For HfRe2 (P6_3/mmc), the density of states near the Fermi level is to be brought to 0.926 states/eV per atom, within 0.004 states/eV per atom, by varying the share of Hf replaced by Zr. Calculations with AM05 in VASP 6.6.1 supply the values. The geometries come from an earlier relaxation with r2SCAN. Calculations are available only at 0, 25, 50, 75 and 100 %.

Starting at 100 %, the calculation returns 0.946 states/eV per atom.

A value too high at the extreme setting leaves settings on one side only. Of these, 75 % comes next. Its result is 0.924 states/eV per atom.

This is within the tolerance, and the search ends.

Exactly 0.926 states/eV per atom would correspond, by interpolation, to about 77.3 %.